## Searching among crystals of space group P4mm that contain platinum for a chosen elastic constant C44

Calculations with PET-OMat-S in UPET are used to identify which of 13 crystals of space group P4mm that contain platinum reaches an elastic constant C44 of 42 GPa, within 3 GPa. The candidates are treated one at a time. Each candidate's volume per atom is known from earlier work of this kind and is shown in the following table.

| candidate | volume per atom (Å³) |
|---|---|
| Co2NiPtSi2Ge2 | 13.10 |
| Pd3PtSi4 | 14.58 |
| Mn3Co3Pt2 | 13.16 |
| Al3NiPtRh | 13.44 |
| Cd3CoAgPt3 | 17.06 |
| Co3Ni3Pt2 | 12.12 |
| Ni2PdPt | 13.19 |
| Fe2Co3Pt3 | 13.01 |
| MnFeNi9Pt | 11.48 |
| Ni2Pt2SiGe | 13.41 |
| Fe2CoNi2Pt5 | 13.60 |
| Fe4CoNi2Pt | 12.16 |
| MnNi3Pt4 | 13.67 |

For crystals of space group P4mm that contain platinum, earlier work suggests a general tendency: where the volume per atom is larger, the elastic constant C44 is mostly lower. The search makes use of this.

1. Beginning with Mn3Co3Pt2, the elastic constant C44 is found to be 101 GPa.
2. The last result lies above the target, which points to a crystal with a larger volume per atom. Cd3CoAgPt3, at 17.06 Å³, produces 44 GPa.

The result identifies this crystal as the one sought, which concludes the search.